Tuning the volume per atom of WO2 (P4_2/mnm) by biaxial strain in the (001) plane

We want to find the biaxial strain in the (001) plane at which the volume per atom of WO2 (P4_2/mnm) reaches 10.662 Å³, within 0.030 Å³. To answer this, we run calculations with LDA in SIESTA 5.4.2. Our runs are limited to the settings -2.4, -1.2, 0, +1.2 and +2.4 %.

At 0 %, our first run yields 10.763 Å³.

So far the result is too high. We know that stretching a crystal usually gives it more volume. This points to -1.2 %, which yields 10.596 Å³. The search ends here without a setting that works. Between -1.2 % and 0 % the result crosses 10.662 Å³, but both values fall outside the tolerance. Of the two, -1.2 % comes closest with 10.596 Å³. A straight line between them hits the target at roughly -0.7 %.